**Finding the biaxial strain in the (001) plane that gives Pb5Te2Se3 (C2/m) the strain normal to the plane we want**

We now use VASP and PBEsol to find out at what biaxial strain in the (001) plane the strain normal to the plane of Pb5Te2Se3 (C2/m) comes to 0.415 %, allowing a tolerance of 0.080 %. We are limited to a fixed set of settings here, namely -1, -0.5, +0.5 and +1 %, so no other values can be chosen.

The first run, at +1 %, gives -0.761 %.

With the value currently too low, we can use the fact that a crystal that is stretched in a plane usually gets thinner across it. This points us to -0.5 %, which gives 0.389 %. That is close enough to the target of 0.415 %, and we can stop.